Finding the biaxial strain in the (001) plane that gives ZrZnAgC2 (I-4m2) a desired volume per atom

Using GPAW with PBE, we looked for the biaxial strain in the (001) plane at which ZrZnAgC2 (I-4m2) attains a volume per atom of 18.77 Å³, accepting results within 0.04 Å³. Runs are available at -2.4, -1.6, -0.8 and 0 % and at no other settings.

The first run, at −0.8 %, gives 18.89 Å³.

The value so far is too high. Since stretching a crystal usually gives it more volume, the next run moved to −2.4 %, which gave 18.50 Å³.

A straight line through the last two runs reaches the target at about −1.29 %. The nearest available setting is −1.6 %, which gives 18.69 Å³.

The target of 18.77 Å³ is bracketed by the results for −1.6 % and −0.8 %, adjacent settings, but both miss the tolerance. The best available choice is −1.6 %, giving 18.69 Å³. Drawing a straight line between the two results, the target would be reached at about −1.28 %.